We want to find the biaxial strain in the (10-10) plane that brings the minimum direct gap of ScGaN2 (R-3m) to 3.732 eV, give or take 0.008 eV, using G0W0@PBE in VASP. The crystal structures were relaxed beforehand with PBE. Runs can be done at -0.5, 0, +0.5 and +1 %, but not at any setting in between or beyond.

We start at 0 % and get 3.707 eV. Since the result is too low and the direction is not yet known, we make a second run at +0.5 %. The result is 3.663 eV.

A linear estimate from the last two runs points to about -0.28 %. We use -0.5 %, the nearest setting we can run, and obtain 3.748 eV. The search ends without a match. The neighbouring settings -0.5 % and 0 % give results on either side of 3.732 eV, and neither falls within the tolerance. Closest is -0.5 %, at 3.748 eV. Drawing a straight line between them puts the target at roughly -0.30 %.

Here is the full list of runs, kept in the order in which we made them.

```
strain (%)  minimum direct gap (eV)
0                             3.707
0.5                           3.663
-0.5                          3.748
```